The question considered is which biaxial strain in the (11-20) plane brings the mean nearest-neighbour distance of TiTaAl10 (R-3) to 2.7107 Å, with a tolerance of 0.0010 Å. It is answered by r2SCAN calculations in VASP. Results exist for the settings -1.5, -1, -0.5 and 0 % only. Intermediate settings were not computed.

Starting at 0 %, the value obtained is 2.7387 Å. As stretching a crystal usually moves its atoms apart, and the value obtained so far was too high, the search continued with -0.5 %. The result was 2.7292 Å. From the last two points, a linear estimate puts the target at roughly -1.47 %. The nearest setting is -1.5 %, where the result is 2.7100 Å. This is within the tolerance, and the search ends here.